**Locating a prescribed mean nearest-neighbour distance within crystals that contain molybdenum**

Target: a mean nearest-neighbour distance of 2.2075 Å, within 0.0200 Å. Candidates: 11 crystals that contain molybdenum. Method: LDA in SIESTA, one candidate per run.

The mean atomic mass of every candidate is already known and is listed below.

| candidate | mean atomic mass (u) |
|---|---|
| Mo2Sn2Se3S5 (Cm) | 68.88 |
| ReMo2SeS5 (Cm) | 68.60 |
| Zr2HfMoN4 (Pmm2) | 64.11 |
| TaNbWMoAs8 (Cm) | 96.09 |
| TiMoN2 (R3m) | 42.96 |
| NiMo3 (Cu3Au type) | 86.64 |
| ZrHfW2Mo2 (Imm2) | 138.22 |
| Re2Mo2Se7S (P3m1) | 95.76 |
| WMo3Se8 (P-6m2) | 91.95 |
| AuMo (CsCl type) | 146.46 |
| WMo3Te7S (Pm) | 116.41 |

The choice of the next candidate follows a trend from earlier results for crystals that contain molybdenum: where the mean atomic mass is higher, the mean nearest-neighbour distance is mostly larger as well.

1. The calculation for Mo2Sn2Se3S5 comes first and yields 2.4568 Å.
2. The value is too high. The candidate TiMoN2 has a lower mean atomic mass, 42.96 u, and its result is 1.9338 Å.
3. The last two results define a straight line that reaches the target at a mean atomic mass of about 56.52 u. The next candidate, Zr2HfMoN4 (64.11 u), gives 2.1984 Å.

The search ends with this crystal.